**Search for a given band gap among crystals that contain sulfur**

Among 13 crystals that contain sulfur, one is sought whose band gap equals 3.319 eV, to within 0.100 eV. Candidates are calculated one after another with optB88-vdW, using SIESTA. Structural relaxation preceded these calculations and was performed with PBE. The candidates and their known values of the mean atomic mass are presented in the following table.

| candidate | mean atomic mass (u) |
|---|---|
| CdCoC2S6 (R-3) | 38.77 |
| Cd3CoSeS3 (Amm2) | 71.41 |
| KNaH2S2 (Pccm) | 21.37 |
| Co3Sn2S2 (R-3m) | 68.33 |
| NaCuH2S2 (Pccm) | 25.45 |
| GeS2 (Fdd2) | 45.58 |
| GeSn4Te4S (R3m) | 108.99 |
| NaS (P-62m) | 27.52 |
| Cd3CoSe3S (Amm2) | 83.14 |
| LiScS2 (R3m) | 29.00 |
| Cd3CoS4 (Amm2) | 65.55 |
| NaLiH2S2 (Pccm) | 16.01 |
| ZnCdC2S6 (R-3) | 39.42 |

Earlier results for crystals that contain sulfur show that those with a higher mean atomic mass mostly have a smaller band gap, and this tendency guides the choice of candidates.

The initial candidate, Cd3CoSe3S, gives a value of 0.182 eV. As the result is too low, NaLiH2S2 is chosen next, its mean atomic mass of 16.01 u being lower. It produces 3.386 eV. With this value the search is complete, as this crystal meets the requirement.